Target: a maximum zone-centre phonon frequency without LO shift of 529 cm⁻¹ within 20 cm⁻¹. Candidates: 12 crystals of three elements. Calculations: PET-MAD-S 1.6, UPET 0.3.1, one at a time. The table gives the known mean atomic mass of each candidate.

| candidate | structure | mean atomic mass (u) |
|---|---|---|
| Nb2AlN3 | C2/m | 42.47 |
| Mo2P3F3 | Cmmm | 42.73 |
| Zn4SO7 | F-43m | 33.80 |
| KHBr2 | I4/mcm | 49.98 |
| Pb5Te2S3 | R-3m | 138.74 |
| ZrNb4N5 | Immm | 53.29 |
| Au3AsSe4 | I-42m | 122.71 |
| HfNb3N4 | C2/m | 64.15 |
| LiGaPd2 | Heusler | 72.38 |
| MgTiB4 | P6/mmm | 19.24 |
| Mg4SnN4 | P-43m | 30.22 |
| Ta4MoC5 | R-3m | 87.98 |

Among crystals of three elements, a higher mean atomic mass has mostly gone with a lower maximum zone-centre phonon frequency without LO shift in earlier results. The choice of candidate follows this trend.

Run 1, Mg4SnN4: 627 cm⁻¹.

Above the target, so the choice moves to a higher mean atomic mass. ZrNb4N5 (53.29 u) gives 564 cm⁻¹.

Estimate (straight line, last two results): mean atomic mass of 66.11 u. Remaining candidate closest to it: HfNb3N4, 64.15 u. Result: 531 cm⁻¹.

This crystal is the one sought, and the search ends.